## Selecting crystals that contain cobalt by maximum zone-centre phonon frequency without LO shift

This entry searches 9 crystals that contain cobalt for a maximum zone-centre phonon frequency without LO shift of 205.6 cm⁻¹ within 10.0 cm⁻¹. Each candidate is calculated in turn with SevenNet-0 in SevenNet 0.13.0.

Earlier calculations give the mean nearest-neighbour distance of each candidate, listed below.

```
candidate    structure  mean nearest-neighbour distance (Å)
Co2NiPt           Pmmm                               2.4697
Co2Pt2Si3Ge         Pm                               2.3739
CoPdSi              Pm                               2.3304
Co4SnP           P-6m2                               2.3822
CoRe2B2         P4/mbm                               2.1193
Co3Ni4Cu          P2/m                               2.4735
Co3PdSi2Ge2         Pm                               2.3362
CoSnBi2O6           R3                               2.1259
TiNbCo2           Pmm2                               2.5476
```

The candidates are crystals that contain cobalt. Earlier results for crystals that contain cobalt indicate that a larger mean nearest-neighbour distance mostly comes with a lower maximum zone-centre phonon frequency without LO shift, and this guides which candidate is tried.

1. CoRe2B2 comes first and gives 589.1 cm⁻¹.
2. The result exceeds the target. Next is Co3Ni4Cu, whose mean nearest-neighbour distance is larger at 2.4735 Å, and it gives 283.9 cm⁻¹.
3. Above target, so a larger mean nearest-neighbour distance is needed. TiNbCo2, at 2.5476 Å, gives 201.6 cm⁻¹.

The search stops here, since this crystal meets the target. Total: three runs.